# Biaxial strain in the (001) plane required for a given mean nearest-neighbour distance of WO2 (P4_2/mnm)

At what biaxial strain in the (001) plane does the mean nearest-neighbour distance of WO2 (P4_2/mnm) equal 2.011 Å to within 0.003 Å? This is determined by PET-OMAD-S calculations in UPET 0.3.1. The set of permitted settings is restricted to -1.2, 0, +1.2 and +2.4 %.

A first calculation at 0 % returns 1.967 Å.

It is known that stretching a crystal usually moves its atoms apart. With the present value too low, the next run uses +2.4 % and gives 2.009 Å.

The tolerance is met, and no further runs are needed. The search took two runs.